Using PBE in FLEUR MaX-R8.1, I searched 9 films with (001) faces that contain iron for a maximum atomic spin moment of 2.954 μB, within 0.050 μB, one calculation at a time.

I started from earlier calculations, which provide the density of states near the Fermi level of every candidate, as listed below.

| candidate | crystal structure | film | DOS within 0.2 eV of the Fermi level (states/eV per atom) |
|---|---|---|---|
| Fe4Ni(001) | I4/mmm | 14.2 Å | 1.01 |
| Fe2NiRu2(001) | – | 7 Å, Ru at the surface | 1.64 |
| FeCo2Ni2Ru(001) | – | 12 Å, Ru at the surface | 1.26 |
| Ta2Fe(001) | – | 10 Å, Fe at the surface | 1.55 |
| Fe2NiO3(001) | – | 13 Å, Fe at the surface | 0.73 |
| MnFe2(001) | Fmmm | 6.0 Å | 1.35 |
| FeCo(001) | Imma | 16.1 Å | 0.75 |
| Mn2Fe2Ni(001) | – | 7 Å, Mn at the surface | 0.87 |
| FeCo2Ni2Pd(001) | – | 12 Å, Pd at the surface | 1.04 |

To pick the next candidate, I leaned on a pattern seen in earlier results for films with (001) faces that contain iron: where the density of states near the Fermi level is higher, the maximum atomic spin moment is mostly smaller. I began with Ta2Fe(001) and got 2.017 μB. Falling short of the target, I turned to a crystal with a lower density of states near the Fermi level, Fe4Ni(001) at 1.01 states/eV per atom. It gives 2.875 μB. The value is too low, so the next candidate has a lower density of states near the Fermi level: Mn2Fe2Ni(001), at 0.87 states/eV per atom, giving 3.720 μB. The window I ended up with runs from 0.87 states/eV per atom to 1.01 states/eV per atom. That is where the density of states near the Fermi level of the crystal I wanted ought to fall, given the rule I followed and the numbers from three runs. But none of the candidates I had yet to try has a density of states near the Fermi level inside it. The closest was Fe4Ni(001), at 2.875 μB.